**Tuning the uniaxial stress of InAs (zinc blende) by strain along [001] under uniaxial stress**

At what strain along [001] under uniaxial stress would the uniaxial stress of InAs (zinc blende) reach 0.599 GPa, within 0.060 GPa? Calculations with GFN1-xTB in tblite were used to find out. Only a fixed set of settings was available for the simulations: -2.4, -1.2, +1.2 and +2.4 %.

Starting at -2.4 %, the calculation returned -0.525 GPa. With the current value too low, the search drew on a basic fact: more stretching needs more tensile stress. Following it, the next run was made at +1.2 % and gave 0.302 GPa.

Drawing a straight line through the two latest results suggested about +2.5 %. The nearest setting, +2.4 %, gave 0.640 GPa. That settled it. The result lay within the tolerance, and three runs had been enough.